This report tracks a search for the pressure that brings the density of Zr3Si3N8 (C2) to 4.699 g/cm³ within 0.020 g/cm³, using r2SCAN in VASP. Only the settings 0, 4, 8 and 12 GPa are available for runs.

The first run, at 8 GPa, gives 4.890 g/cm³.

It is known that pressure raises the density. With the value too high, the next setting is 0 GPa, and it gives 4.687 g/cm³.

The target, 4.699 g/cm³, is met within tolerance. Search complete.

Exactly 4.699 g/cm³ would follow at about 0.47 GPa, interpolating between the runs.